Which of the crystals of three elements has the wanted Debye temperature?

The task: find, among 12 crystals of three elements, a crystal whose Debye temperature is 236 K, within 20 K. Each candidate gets its own MACE-MPA-0 calculation in MACE. The next table collects the mean nearest-neighbour distance for each candidate, as found in earlier calculations.

| candidate | structure | mean nearest-neighbour distance (Å) |
|---|---|---|
| FeCoNi2 | Pmma | 2.5037 |
| Co6NiRh | Pmm2 | 2.4723 |
| Ni12Pd2Pt | C2/m | 2.4922 |
| Ti3AlC | Pm-3m | 2.2485 |
| CdCoTe2 | P-4m2 | 2.6299 |
| ZrNbN2 | P4/mmm | 2.2637 |
| Mo2AsP | P-6m2 | 2.4610 |
| ScNbC2 | P4/mmm | 2.2716 |
| Cd6SeS5 | P-3m1 | 2.7659 |
| Cd3Se2S | P-3m1 | 2.8214 |
| In3Ni2Au | Cmmm | 2.6900 |
| ScNbGa2 | Pmmm | 2.8500 |

Among crystals of three elements, a larger mean nearest-neighbour distance mostly goes with a lower Debye temperature, according to earlier results. This guides our next pick.

We begin the search with Co6NiRh and obtain 468 K. Since the value lies above the target, we move to a larger mean nearest-neighbour distance and take Cd6SeS5, at 2.7659 Å. It yields 268 K. A linear estimate from the last two results points to a mean nearest-neighbour distance of about 2.8129 Å. We take Cd3Se2S, at 2.8214 Å the closest remaining candidate, and obtain 242 K. This crystal meets the requirement, and we end the search.